Among 11 crystals that contain strontium, one with a band gap of 4.72 eV, within 0.06 eV, is sought. Candidates are calculated one at a time with PBE0 in the unnamed code. The structures used here are those relaxed with r2SCAN. Known mean atomic mass of the candidates:

| candidate | mean atomic mass (u) |
|---|---|
| Sr2LiReO6 (Fm-3m) | 46.4 |
| BaSrZr2O6 (Cmmm) | 50.3 |
| Sr3Hf2O7 (I4/mmm) | 61.0 |
| BaSrZr2O6 (Fm-3m) | 50.3 |
| BaSrZr2O6 (P4/mmm) | 50.3 |
| BaSrZr2O6 (Pmm2) | 50.3 |
| Sr2GaSbO6 (I4/m) | 46.3 |
| SrBiClO2 (Cmcm) | 72.8 |
| BaSrZrTiO6 (F-43m) | 46.0 |
| Sr2ZrTiO6 (Fm-3m) | 41.0 |
| BaSrZr2O6 (Amm2) | 50.3 |

In earlier results for crystals that contain strontium, the band gap is mostly larger where the mean atomic mass is higher. Candidates are chosen accordingly. For BaSrZr2O6 (Amm2), the first candidate, the band gap is 5.52 eV. To bring the value down, Sr2ZrTiO6 with a lower mean atomic mass (41.0 u) is calculated next: 4.74 eV. The value falls inside the tolerance, so the search stops with this crystal.